# Finding the pressure at which Nb3Sn (Cu3Au type) reaches a target lattice parameter a

The question addressed here is which pressure brings the lattice parameter a of Nb3Sn (Cu3Au type) to 4.17 Å, to within 0.01 Å, and it is answered by a series of PBE calculations with VASP 6.6.1. The setup permits computations at 0, 1.5, 3 and 6 GPa, and no further settings are included in the series.

At 1.5 GPa, the starting point of the search, the result is 4.21 Å.
As the current result is too high and pressure usually shortens the lattice parameters, the search continues on the side this indicates, with 3 GPa. That run gives 4.20 Å.
Drawing a straight line through the two most recent results, we estimate that the target is reached near 7.5 GPa. We therefore run at 6 GPa, the closest available setting, and obtain 4.17 Å.
This lies within the tolerance around the target of 4.17 Å, so the search ends here after three runs.